# Searching crystals of space group R32 for a target formation energy

The target is a formation energy of -1.208 eV/atom, with a tolerance of 0.100 eV/atom. There are 11 crystals of space group R32 to choose from. Each formation energy comes from a PBEsol calculation in VASP. The table below lists the mean nearest-neighbour distance of each candidate. These values come from earlier calculations.

```json
[
  {"candidate": "Zr2CdHgS6", "mean nearest-neighbour distance (Å)": 2.486},
  {"candidate": "KLiNb2O6", "mean nearest-neighbour distance (Å)": 2.068},
  {"candidate": "CdSnS3", "mean nearest-neighbour distance (Å)": 2.557},
  {"candidate": "Al5Mo", "mean nearest-neighbour distance (Å)": 2.711},
  {"candidate": "HfAl2PbO6", "mean nearest-neighbour distance (Å)": 1.968},
  {"candidate": "Zr3CN", "mean nearest-neighbour distance (Å)": 2.273},
  {"candidate": "Nb3P2C", "mean nearest-neighbour distance (Å)": 2.413},
  {"candidate": "Cu5Sn", "mean nearest-neighbour distance (Å)": 2.594},
  {"candidate": "CaZrGa2O6", "mean nearest-neighbour distance (Å)": 1.992},
  {"candidate": "MgHfAl2O6", "mean nearest-neighbour distance (Å)": 1.904},
  {"candidate": "Cr6Ge5P", "mean nearest-neighbour distance (Å)": 2.359}
]
```

For crystals of space group R32, earlier data link mean nearest-neighbour distance and formation energy. A larger mean nearest-neighbour distance mostly comes with a higher formation energy. The search follows this link.

The search starts with CaZrGa2O6. The result is -2.535 eV/atom. The last result is too low. A larger mean nearest-neighbour distance should help, so Zr3CN (2.273 Å) is calculated. It gives -1.157 eV/atom. This crystal reaches -1.208 eV/atom within the tolerance. The search stops here.